At what pressure does the minimum direct gap of KLaHf2O6 (Amm2) reach 3.713 eV, within 0.005 eV? This is determined by calculations with PBEsol in Quantum ESPRESSO. Runs may be made at 0, 2.5, 5 and 7.5 GPa. No other settings are possible.

The first run, at 0 GPa, gives 3.808 eV. Since the first run was made at an extreme setting and returned a value that was too high, the search can continue in one direction only. The next run used 5 GPa and gave 3.738 eV. A straight line through the last two runs reaches the target at about 6.8 GPa. The nearest setting available is 7.5 GPa, which gives 3.715 eV. This is within the tolerance, and the search ends here.